**Identification of a crystal with a specified mean nearest-neighbour distance among crystals that contain carbon**

Among 9 crystals that contain carbon, a crystal with a mean nearest-neighbour distance of 2.256 Å (tolerance 0.010 Å) was sought. Each candidate was calculated in turn with PBEsol in the unnamed code.

For all candidates, the mean atomic mass was available beforehand, as listed below.

| candidate | mean atomic mass (u) |
|---|---|
| Si3GeSnC (P1) | 48 |
| Si2Ge4Sn3C (Imm2) | 71 |
| Ti8Mo4CN3 (P-3m1) | 51 |
| NbSiC2 (P-4m2) | 36 |
| TiTaNbC3 (P3m1) | 60 |
| TiV2C2 (R-3m) | 35 |
| ZrTa2C3 (P2_1/m) | 82 |
| Si3Sn4C9 (P3m1) | 42 |
| Ti2NbC2N (I4mm) | 38 |

Previous results for crystals that contain carbon had shown that a higher mean atomic mass was mostly accompanied by a larger mean nearest-neighbour distance, and the next pick was based on this.

1. The search started with Si2Ge4Sn3C, which gave 2.287 Å.
2. Too high. The next candidate, Ti8Mo4CN3, had a lower mean atomic mass (51 u) and gave 2.262 Å.

This crystal fulfilled the target, 2.256 Å, and the search ended after two runs.